I am searching for the pressure that brings the lattice parameter c of CsCuCl3 (P6_3/mmc) to 5.8899 Å, within 0.0060 Å. Each run is a CHGNet 0.3.0 calculation in the chgnet package. For this, I am restricted to runs at 0, 0.5, 1, 1.5 and 2 GPa.

I started at 0.5 GPa and got 5.9187 Å.

So far the result is too high. I know that pressure usually shortens the lattice parameters, so the next setting to try was 1 GPa. It gave 5.8921 Å. This is within tolerance, so the search ends after two runs.